Which strain along [100] under uniaxial stress gives W2Mo3 (C2/m) a volume per atom of 15.875 Å³, within 0.010 Å³, is the question here, and calculations with EAM in LAMMPS 22 Jul 2025 settle it. Only the settings -1.5, -0.75, 0, +0.75 and +1.5 % enter the calculations, so the answer must come from among them.

We begin at 0 % and obtain 15.822 Å³. The current result is too low, and stretching a crystal usually gives it more volume. The next run therefore uses +1.5 % and yields 15.920 Å³. Drawing a straight line through the two latest results puts the target near +0.81 %. At +0.75 %, the closest setting on offer, the result is 15.871 Å³. This meets the target of 15.875 Å³ within the tolerance, so no further runs are needed.